To find out which biaxial strain in the (010) plane gives KBa4Sb3O (I4/mcm) a mean nearest-neighbour distance of 2.862 Å, within 0.001 Å, we carry out a series of r2SCAN calculations in the unnamed plane-wave code. Calculations are available only at the following settings: -2.25, -1.5, -0.75 and 0 %.

The first run, at 0 %, gives 2.869 Å. With the result too high, we can rely on a simple physical fact: stretching a crystal usually moves its atoms apart. The setting that this suggests next is −1.5 %, and it gives 2.855 Å. A linear estimate from the last two points puts the target near −0.75 %, so we run at −0.75 %, the closest setting, and obtain 2.862 Å. This is within the tolerance, so the search ends here after three runs.